What biaxial strain in the (0001) plane gives Hf3Se5S (R3) the volume per atom we are after

The aim was a volume per atom of 24.468 Å³ for Hf3Se5S (R3), within 0.040 Å³, by adjusting the biaxial strain in the (0001) plane. All runs were r2SCAN+D3(BJ) calculations in VASP. Bear in mind that the only settings available for runs are -1, -0.5, 0, +0.5 and +1 %.

Starting at 0 %, I obtained 24.650 Å³. Because stretching a crystal usually gives it more volume, a value that is too high tells you which side of the range to search. I therefore went to −1 % and got 24.266 Å³. Drawing a straight line through the last two results gives about −0.47 % for the target. The closest setting I could use was −0.5 %, and there the result was 24.462 Å³. That falls within the tolerance, so no further runs were needed.